**Identification of a crystal with the required effective hole mass among crystals of four elements**

Among 10 crystals of four elements, one with an effective hole mass of 1.251 mₑ within 0.070 mₑ is searched for. Each candidate is calculated in turn with PBE+D3(BJ) using GPAW. Relaxation of the crystal structures had been carried out with PBE in advance. Values of band gap already calculated for the candidates are collected in the following table.

| candidate | structure | band gap (eV) |
|---|---|---|
| MgZnCdTe3 | P3m1 | 0.98 |
| CdSi2SnO7 | C2 | 2.61 |
| LaLuAl2O6 | I-42m | 3.91 |
| Zn2CdHgTe4 | Cm | 0.34 |
| MgZn2CdO4 | P1 | 0.90 |
| AlGa5SbP5 | Cm | 0.33 |
| AlCuAsBr | I2_12_12_1 | 1.02 |
| Al2InAsP2 | P3m1 | 0.82 |
| AlGa5As3P3 | Pm | 1.00 |
| GaInBi2O6 | R3 | 2.97 |

The choice is guided by a trend seen in earlier results for crystals of four elements: the band gap and the effective hole mass mostly rise together.

An effective hole mass of 2.813 mₑ is obtained for GaInBi2O6, the first candidate.

The result is too high. Al2InAsP2, whose band gap is smaller at 0.82 eV, follows and gives 0.220 mₑ.

The result is too low. CdSi2SnO7, whose band gap is larger at 2.61 eV, follows and gives 1.874 mₑ.

Since the value is too high, AlCuAsBr is calculated next for its smaller band gap of 1.02 eV. The result is 0.739 mₑ.

No crystal meeting the target of 1.251 mₑ was found. The results and the search rule place the required band gap in the interval from 1.02 eV to 2.61 eV, and this interval is not reached by any candidate not yet computed. The result closest to it was that of AlCuAsBr, with 0.739 mₑ.